# Adjustment of pressure to reach the required density of SnPbTeS (R3m)

This memo records a search for the pressure at which SnPbTeS (R3m) has a density of 7.3 g/cm³, within 0.1 g/cm³, using rev-vdW-DF2 in VASP. The set of permitted settings is 0, 1.5, 3, 4.5 and 6 GPa. Runs outside this set are not possible.

The first run, at 0 GPa, gives 6.9 g/cm³. Status: too low. Because pressure raises the density, the search moves to 1.5 GPa, which yields 7.1 g/cm³. A straight line through the last two runs reaches the target at about 3.0 GPa. The nearest available setting is 3 GPa, which gives 7.3 g/cm³. The result meets the target of 7.3 g/cm³ within tolerance. The search ends after three runs.